## Biaxial strain in the (100) plane required for a target density in CaFeSi2O6 (C2/c)

This memo describes a search for the biaxial strain in the (100) plane at which CaFeSi2O6 (C2/c) has a density of 3.83 g/cm³, within 0.01 g/cm³. Each run is a calculation with PBEsol in Quantum ESPRESSO. Calculations can be run only at the following settings: -2, -1, 0, +1 and +2 %.

We start at 0 %, which gives 3.73 g/cm³.

So far the result is too low. It is known that stretching a crystal usually lowers its density, and this points to −2 % as the next setting. That run gives 3.83 g/cm³. With this result inside the tolerance, the search for 3.83 g/cm³ is complete after two runs.